This search asks which share of Cu replaced by Ag gives Cu3Rh (Cmmm) a lattice parameter a of 5.292 Å, with a tolerance of 0.020 Å. The answer comes from a series of calculations with PBEsol in SIESTA. Only 0, 33.3, 66.7 and 100 % are available as settings for the runs, and any answer must be chosen from among them.

Our first calculation, at 66.7 %, yields 5.492 Å. So far the result is too high. With only one point we do not know which way the setting should move, so a second run at 0 % follows, giving 5.215 Å. If we draw a straight line through the two most recent results, it meets the target near 19 %. We therefore run at 33.3 %, the closest available setting, and get 5.305 Å. That result is close enough to the target, 5.292 Å, and the search ends after three runs.